To locate the share of Y replaced by Hf that brings the lattice parameter c of Y (hcp) to 4.9771 Å (tolerance 0.0300 Å), we carried out a series of PBEsol calculations with VASP. Calculations are available only at the following settings: 0, 25, 50, 75 and 100 %.

The search started at 25 % with a result of 5.3913 Å. This is too high, and since the direction of change is not yet known, a second run was made at 75 %. It gives 5.1002 Å. The straight line through the last two points meets the target at roughly 96 %. We therefore ran 100 %, the nearest available setting, and obtained 4.9912 Å. The tolerance is thus satisfied, and the search terminates after three runs.

All of the calculations discussed in this section are listed below in the order of execution.

| share replaced (%) | c (Å) |
|---|---|
| 25 | 5.3913 |
| 75 | 5.1002 |
| 100 | 4.9912 |